### Finding a crystal with a set mean nearest-neighbour distance among crystals of the CsCl type

Which of 13 crystals of the CsCl type had a mean nearest-neighbour distance of 3.06 Å, within 0.02 Å? We calculated one candidate after another with MACE-MPA-0 in MACE.

For guidance, the mean atomic mass was already available for every candidate, as listed.

```
candidate,mean atomic mass (u)
PtBi,202
MgTa,103
AlRh,65
HfRu,140
NbCu,78
YAu,143
RuSi,65
ZrZn,78
AlRu,64
NiPt,127
NbAu,145
CoSi,44
NbAg,100
```

We relied on a trend seen earlier for crystals of the CsCl type, where those with a higher mean atomic mass mostly also had a larger mean nearest-neighbour distance.

The search began with ZrZn, at 2.89 Å. This was too low, so the next candidate had a higher mean atomic mass: MgTa, at 103 u. It gave 2.89 Å. The result was below the target, so HfRu came next, at a higher mean atomic mass of 140 u. It gave 2.81 Å. For HfRu, the value went the wrong way, which showed that the mean atomic mass was not the only factor. We carried on. To bring the value up, we picked PtBi, with a higher mean atomic mass of 202 u, and obtained 3.05 Å. That matched the target of 3.06 Å, so the search stopped after four runs.